Effect of share of Sn replaced by Ge on the band gap of Sn4Se3S5 (single layer)

Target: a band gap of 1.291 eV for Sn4Se3S5 (single layer), within 0.060 eV. Setting varied: share of Sn replaced by Ge. Method: rSCAN in GPAW. Structure relaxation was done with PBEsol prior to the calculations listed here. The data set covers 0, 25, 50, 75 and 100 % and no other settings.

First run: at 100 %, 0.150 eV.

The first result, from an end setting, was too low. Settings on one side are all that is left. We try 75 % next. The result is 0.385 eV.

The direction is right, but the step was too small. A run at 50 % gives 0.611 eV.

The last step went the right way but not far enough. The next run is at 25 %, further on. It gives 0.938 eV.

This is closer, but not close enough. We go further, to 0 %. The result is 1.276 eV.

This matches the target of 1.291 eV within the tolerance. The search stops after five runs.